## Adjusting share of B replaced by Ga to reach a chosen linear thermal expansion coefficient at 300 K in BP (zinc blende)

Goal for BP (zinc blende): find the share of B replaced by Ga that gives a linear thermal expansion coefficient at 300 K of 2.9 ×10⁻⁶/K, to within 0.1 ×10⁻⁶/K. Runs are done in VASP at the PBEsol level. We can set up runs at 0, 25, 50, 75 and 100 % and at no other setting.

Run 1, at 50 %, yields 4.3 ×10⁻⁶/K. The value is above the target. To learn the direction, 100 % is tried next and gives 5.0 ×10⁻⁶/K.

Wrong direction. The next run goes to the other side, 25 %, and gives 3.7 ×10⁻⁶/K. Continuing past the last setting, 0 % is tried and yields 2.9 ×10⁻⁶/K. Close enough to 2.9 ×10⁻⁶/K. Stopped after four runs.